# A crystal with a prescribed mean nearest-neighbour distance from among crystals that contain indium

The question here is which of 10 crystals that contain indium has a mean nearest-neighbour distance of 2.7176 Å, to within 0.0200 Å. I calculated the mean nearest-neighbour distance of the candidates one after another with PBE, using VASP.

The table below gives the known mean atomic mass of every candidate.

```json
[
  {"candidate": "ScAl2InN4 (R3m)", "mean atomic mass (u)": 33.72},
  {"candidate": "Al3Ga2InSb6 (P31m)", "mean atomic mass (u)": 88.81},
  {"candidate": "In3Ag (P-6m2)", "mean atomic mass (u)": 113.08},
  {"candidate": "ScAlGaInO6 (R3)", "mean atomic mass (u)": 35.25},
  {"candidate": "InAuTeSe (P3m1)", "mean atomic mass (u)": 129.59},
  {"candidate": "AlInS3 (C2/m)", "mean atomic mass (u)": 47.60},
  {"candidate": "ScInHgC2 (P-4m2)", "mean atomic mass (u)": 76.88},
  {"candidate": "CuInS2 (R3m)", "mean atomic mass (u)": 60.62},
  {"candidate": "InCu3AuBi (P-6m2)", "mean atomic mass (u)": 118.57},
  {"candidate": "InBiF4 (P2_1)", "mean atomic mass (u)": 66.63}
]
```

Among crystals that contain indium, a higher mean atomic mass has in earlier calculations mostly gone together with a larger mean nearest-neighbour distance, and I relied on this to choose the next candidate.

I began with AlInS3 and found a mean nearest-neighbour distance of 2.4199 Å.

The value falls short of the target. I therefore chose a candidate with a higher mean atomic mass, namely ScInHgC2 (76.88 u), and obtained 2.4204 Å.

Since the result is below the target, the next candidate was In3Ag, with a higher mean atomic mass of 113.08 u. This gave 3.0888 Å.

Drawing a straight line through the two most recent points, I expect the target at a mean atomic mass of roughly 92.98 u. I therefore calculated Al3Ga2InSb6, whose mean atomic mass of 88.81 u is the closest left, and obtained 2.7054 Å.

The crystal thus meets the criterion, and the search was complete after four runs.